# Matching a required effective hole mass within a set of crystals of space group R3m

Which of 8 crystals of space group R3m has an effective hole mass of 0.17 mₑ, within 0.02 mₑ? This was determined by calculating the effective hole mass of one candidate at a time in CP2K 2026.2 with optB88-vdW. Earlier calculations provide band gap for all candidates, as summarised below.

\begin{tabular}{lr}
\hline
candidate & band gap (eV) \\
\hline
YAgI2F2 & 0.64 \\
MoSe2 & 0.91 \\
SrPbSbI & 1.27 \\
BiSbTeSe2 & 0.38 \\
SrPbAsI & 1.39 \\
GeSb2Te2S2 & 0.49 \\
GaInAsCl & 0.98 \\
SrPbPI & 1.56 \\
\hline
\end{tabular}

Among crystals of space group R3m, band gap and effective hole mass mostly rise together according to earlier results. This trend was used to pick the next candidate.

The search begins with SrPbPI. Its effective hole mass comes out as 0.82 mₑ.

To bring the result down, GeSb2Te2S2 was tried, having a smaller band gap of 0.49 eV. It gives 0.29 mₑ.

The value is too high. A candidate with a smaller band gap, BiSbTeSe2 at 0.38 eV, was calculated next and yields 0.17 mₑ.

With the target of 0.17 mₑ matched within tolerance, the search ends at this crystal after three runs.